**Minimum direct gap of ZrHf3O8 (Pmm2) as a function of biaxial strain in the (100) plane**

The question is which biaxial strain in the (100) plane brings the minimum direct gap of ZrHf3O8 (Pmm2) to 4.440 eV, within 0.008 eV. It is answered with PBEsol in Quantum ESPRESSO. Values are available at 0, +0.75, +1.5 and +2.25 %. Other settings have no entries.

The first run, at +2.25 %, gives 4.382 eV.

The first result, from an end setting, was too low. Settings on one side are all that is left. We try +1.5 % next. The result is 4.434 eV. This is within the tolerance. The search ends here.